Goal: find the biaxial strain in the (0001) plane that gives Ga4CdSb4Se (R3m) an in-plane stress of -0.92 GPa, to within 0.20 GPa. Each run is a PET-MAD-S 1.6 calculation in UPET. We can only run the calculations at -1.6, -0.8, +0.8 and +1.6 %.

We start at +1.6 %. The result is 1.55 GPa. The value so far is too high. Since more stretching needs more tensile stress, the next setting is -0.8 %. It gives -0.84 GPa. That matches -0.92 GPa within the tolerance, and the search is done.